The minimum direct gap of AlGa4InN6 (P3m1) was calculated with GPAW 26.7.0 at the PBEsol level for several values of the strain along [0001] under uniaxial stress, until a value of 1.119 eV was reached within 0.010 eV. Only the settings -3, -2, -1 and 0 % could be sampled in the calculations.

The first calculation, performed at 0 %, yielded 1.031 eV. The first run was performed at an end of the range of settings and fell short of the target. The remaining candidates therefore lay on one side only, and the calculation was repeated with -2 %, giving 1.205 eV. Linear estimation from the last two runs gives approximately -1.0 %. The calculation was therefore performed at -1 %, the nearest setting available, and gave 1.122 eV. With this value, the target is reproduced within the tolerance, and the search was terminated.